Using PBE+D3(BJ) as run in VASP, calculations are performed for In2S3 (R-3m) at several values of the biaxial strain in the (0001) plane until its strain normal to the plane lies within 0.100 % of 0.630 %. For this question, the available settings are -1.5, -0.75, +0.75 and +1.5 %. Runs at any setting in between cannot be made.

As a starting point, a run at +0.75 % yields -0.666 %. A crystal that is stretched in a plane usually gets thinner across it, as is known from physics. With the current value too low, this fixes the side on which the next setting lies, and -1.5 % was therefore run. Its result was 1.337 %. A straight line through the last two results reaches the target at about -0.71 %. The nearest available setting is -0.75 %, which gives 0.659 %. The value now agrees with the target of 0.630 % within the tolerance, and the search is complete after three runs.

All runs described in this section appear in the following table, listed in the sequence in which they were made.

| strain (%) | normal strain (%) |
|---|---|
| 0.75 | -0.666 |
| -1.5 | 1.337 |
| -0.75 | 0.659 |